**Selection of a crystal with a given minimum direct gap from a set of crystals that contain aluminium**

A minimum direct gap of 8.394 eV, within 0.300 eV, is sought among 14 crystals that contain aluminium. For this purpose, the candidates are calculated individually with VASP 6.6.1 at the B3LYP level. The crystal structures were relaxed beforehand with PBEsol.

For all candidates, the mean atomic mass is available beforehand. The values are listed below.

```
candidate     structure  mean atomic mass (u)
AlP         zinc blende                    29
Y2ScAlGaN5           Cm                    39
ZnAlInO4            R3m                    39
AlGaIn2O6            R3                    42
La2ScAlO6         Fm-3m                    45
Ta3Al3N8             Pm                    53
AlBAs2              R3m                    47
YAlInN3            P3m1                    45
MgAl2O4          spinel                    20
AlGaO3              R3m                    29
AlGaIn2As4          R3m                    78
AlIn3As4           P3m1                    84
Al4SbAs2P           R3m                    51
Al2O3              R-3c                    20
```

For crystals that contain aluminium, a higher mean atomic mass has been found in earlier results to go mostly with a smaller minimum direct gap, and the selection was guided accordingly.

Starting with Ta3Al3N8, a value of 3.970 eV is obtained. A crystal with a lower mean atomic mass is required because the result lies below the target. Al2O3, with a mean atomic mass of 20 u, is calculated next and gives 8.478 eV. As this value lies within the tolerance of the target, the search among the crystals was concluded with this candidate.